You want to know what biaxial strain in the (001) plane brings the volume per atom of MgGeN2 (Pna2_1) to 12.366 Å³, give or take 0.030 Å³. I find out with PET-OMat-S in UPET 0.3.1. Keep in mind that the setup allows 0, +1, +2 and +3 % and nothing else.

The first result, at 0 %, is 12.087 Å³. At this point the result is too low, and stretching a crystal usually gives it more volume. That points to +1 %, and the run there gives 12.257 Å³. Going by a straight line through the last two points, the target lies at about +1.6 %. So I take +2 %, the nearest setting, which gives 12.428 Å³. Although 12.366 Å³ falls between the results for the neighbouring settings +1 % and +2 %, neither of them comes within the tolerance, so the search ends without a match. Of the two, +2 % comes closest with 12.428 Å³, and interpolating linearly between them puts the target near +1.6 %.